Out of 13 films with (11-20) faces we seek one whose ionisation energy is 4.995 eV to within 0.060 eV, computing the ionisation energy for one candidate at a time with HSEsol in VASP. Structural relaxation was not part of these runs. It had been done before, with PBEsol.

The band gap of each candidate is known from earlier calculations and is listed in the table below.

\begin{tabular}{lrrr}
\hline
candidate & crystal structure & film & band gap (eV) \\
\hline
ScInTeS(11-20) & – & 7 Å, Te at the surface & 1.37 \\
Ga3SbAsP(11-20) & P3m1 & 6.1 Å & 0.73 \\
In3As2P(11-20) & P3m1 & 4.3 Å & 2.21 \\
ZnCdHgTe3(11-20) & P3m1 & 4.5 Å & 2.54 \\
MgZnNF(11-20) & P-6m2 & 3.5 Å & 3.49 \\
ZnHgS2(11-20) & P3m1 & 3.9 Å & 3.23 \\
Zn2SeS(11-20) & R3m & 7.8 Å & 3.27 \\
AlIn2P2N(11-20) & P3m1 & 7.7 Å & 1.60 \\
Zn3CdO4(11-20) & P3m1 & 8.2 Å & 2.41 \\
Al2AsP(11-20) & R3m & 7.9 Å & 1.86 \\
Ga4InSbAs4(11-20) & R3m & 8.3 Å & 1.45 \\
ScInN2(11-20) & P3m1 & 3.5 Å & 2.52 \\
Si3Sn(11-20) & R3m & 4.0 Å, H-capped & 2.70 \\
\hline
\end{tabular}

In earlier results for films with (11-20) faces, those with a larger band gap mostly also had a higher ionisation energy. This trend is used to decide which candidate to try next.

Candidate 1 is ScInN2(11-20), giving 5.191 eV.

The value is too high. We move to a smaller band gap and take In3As2P(11-20) (2.21 eV), which gives 5.620 eV.

This runs against the rule of thumb: the result for In3As2P(11-20) lies further from the target. The band gap is therefore not the only thing that matters, and the search proceeds. Because the last result exceeds the target, ScInTeS(11-20) is taken next for its smaller band gap of 1.37 eV. Its result is 5.034 eV.

With this the search is complete. This crystal meets the target of 4.995 eV within the tolerance.